Matching a desired volume per atom across crystals that contain lanthanum

Which of 12 crystals that contain lanthanum has a volume per atom of 27.7 Å³, within 0.8 Å³? The volume per atom is determined for one candidate at a time with VASP using PBE.

Listed below is the known mean atomic mass of each candidate crystal.

```
candidate   structure  mean atomic mass (u)
LaPd3P          I-43m                 97.83
La3GaN4          P3m1                 67.81
NaLaMnMoO6       P2_1                 40.88
La2In8Rh       P4/mmm                118.12
La2SnO4          I4mm                 65.79
La4H            Im-3m                111.33
LaF5            F-43m                 38.98
La3Hf           Fm-3m                148.81
La2SnO5          Cmcm                 59.57
La2OF2       P6_3/mmc                 66.36
La2Ir       CdI2 type                156.68
La2O            P-3m1                 97.94
```

For crystals that contain lanthanum, earlier results show that the mean atomic mass and the volume per atom mostly rise together, with a higher mean atomic mass usually coinciding with a larger volume per atom, and the search made use of this.

Beginning with La3GaN4, one obtains a volume per atom of 19.8 Å³. Since the target is undershot, the next candidate is La4H, whose mean atomic mass is higher at 111.33 u, and it returns 28.6 Å³. A straight line through the last two points indicates a mean atomic mass of about 106.88 u, and La2O, whose mean atomic mass of 97.94 u is the nearest among the rest, returns 26.6 Å³. After three runs, the search ends without a match. Both the accumulated results and the selection rule point to a mean atomic mass between 97.94 u and 111.33 u for the sought crystal, but no remaining candidate lies in this range, and the nearest result, 28.6 Å³, belongs to La4H.